Searching crystals of four elements for a target band gap

Which of 16 crystals of four elements has a band gap of 3.80 eV, within 0.20 eV? The band gap is calculated for one candidate at a time. The calculations use HSE06 in VASP. The structures came from an earlier relaxation. That relaxation used r2SCAN.

Each candidate comes with a known mean atomic mass. The values are listed here.

| candidate | structure | mean atomic mass (u) |
|---|---|---|
| Al2In4Sb3As3 | C2 | 91.9 |
| Cu2HgPbTe4 | I-42m | 130.7 |
| AlGaIn2As4 | Amm2 | 78.3 |
| BaZrAl2O6 | P2_1/c | 37.9 |
| Sr3HfTiO7 | I4mm | 50.1 |
| LaY2Sc3O9 | Cm | 39.7 |
| Al2In2SbAs3 | Amm2 | 78.8 |
| Y4ZrHfO10 | Amm2 | 49.1 |
| HfMoN2O2 | C2/m | 55.7 |
| Ti2SnPb3O9 | Cm | 65.3 |
| Al2GaInO6 | Cm | 33.5 |
| GaInSbAs | Pmm2 | 95.3 |
| Al2InP2N | Imm2 | 40.8 |
| AlIn2AsN4 | I-4 | 48.4 |
| Sr6BiSbN2 | Fm-3m | 88.4 |
| BaGa2SnO6 | P4/mmm | 49.1 |

For crystals of four elements, earlier results link two properties. When the mean atomic mass is higher, the band gap is mostly smaller. The search follows this trend.

1. Start with HfMoN2O2. The calculation gives 1.70 eV.
2. The result is below the target. A crystal with a lower mean atomic mass is needed. Al2GaInO6 has a mean atomic mass of 33.5 u, and it gives 3.91 eV.

This is the crystal we were looking for.